We want to find the biaxial strain in the (0001) plane at which Mo2TeSe3 (P3m1) has a mean nearest-neighbour distance of 2.550 Å, give or take 0.001 Å. The runs use PBE+D3(BJ) in GPAW. The settings available for a run are -2.25, -1.5, -0.75 and 0 %, and nothing in between.

To begin, we calculate at 0 %. The result is 2.559 Å. The result so far is too high. Since stretching a crystal usually moves its atoms apart, the next run moves to −0.75 %, which gives 2.555 Å. Drawing a straight line through the last two points puts the target near −1.69 %. We run at −1.5 %, the closest setting we can use, and get 2.550 Å. This is within the tolerance of the target, so the search stops here.